Using PBE in ABINIT 10.8.3, we search for the pressure at which the volume per atom of Al2Au (antifluorite) equals 18.308 Å³ within 0.050 Å³. Keep in mind that runs exist for 0, 1.5, 3 and 6 GPa only.

We start at 0 GPa and get 18.543 Å³.

We move to 1.5 GPa, since the value so far is too high and pressure lowers the volume per atom. This run gives 18.291 Å³.

This is within the tolerance, so the search ends here.

By interpolation, the setting for exactly 18.308 Å³ is about 1.40 GPa.